The question addressed by these PBEsol calculations in the unnamed code is at which pressure the maximum zone-centre phonon frequency without LO shift of BN (zinc blende) equals 1053.1 cm⁻¹, within a tolerance of 1.0 cm⁻¹. Only the settings 0, 1.5, 3 and 4.5 GPa were available for the runs.

A first calculation at 0 GPa returns 1046.1 cm⁻¹.

The opening run sat at one end of the available settings, and the value it produced was too low. The remaining candidates all lie on one side, so 3 GPa comes next. Its result is 1056.1 cm⁻¹.

From the last two runs, a linear estimate puts the target at about 2.1 GPa. The closest setting available is 1.5 GPa, and there the result is 1051.1 cm⁻¹.

Both neighbouring settings, 1.5 GPa and 3 GPa, miss the tolerance, although the target of 1053.1 cm⁻¹ lies between their results. The search therefore reports 1.5 GPa as the closest, with 1051.1 cm⁻¹. Interpolating linearly between the two results gives an estimate of about 2.1 GPa.